Which of 14 crystals of space group C2/m has a density of 5.4 g/cm³, within 0.2 g/cm³? The density is calculated with r2SCAN in VASP, one candidate at a time.

The mean atomic mass is already known for every candidate, as listed below.

```
candidate      mean atomic mass (u)
Cd2Pb3Te2Se3                    134
SrCaZn4P4                        51
Ge8TeSe7                         79
NbGaO4                           38
Hf2Ti3N5                         57
Ti2SiGe                          49
Sn4SeS3                          81
ZrHfN2                           74
TiNbRe2                         128
Ba2SrCaLi4Bi4                   106
MnFe3                            56
ZnCd2O3                          56
TiO2                             27
Mg2Ge3O8                         30
```

For crystals of space group C2/m, earlier results suggest that the density tends to be higher when the mean atomic mass is higher. We let this guide the search.

For the first candidate, Ge8TeSe7, we obtain a density of 5.8 g/cm³. We are above the target, so we move to Hf2Ti3N5, with a lower mean atomic mass of 57 u. Its result is 9.1 g/cm³. Contrary to the rule of thumb, Hf2Ti3N5 takes us further from the target. Other factors besides the mean atomic mass must play a role, and we carry on. Since the value is too high, we look for a lower mean atomic mass. TiO2, at 27 u, gives 3.7 g/cm³. The linear estimate from the last two results is a mean atomic mass of about 36 u. We take NbGaO4, whose mean atomic mass of 38 u is nearest, and obtain 5.0 g/cm³. A straight line through the last two results puts the target at a mean atomic mass of about 41 u. Of the remaining crystals, Ti2SiGe comes nearest (49 u), and it gives 5.3 g/cm³. We have found the crystal we were looking for, which ends the search.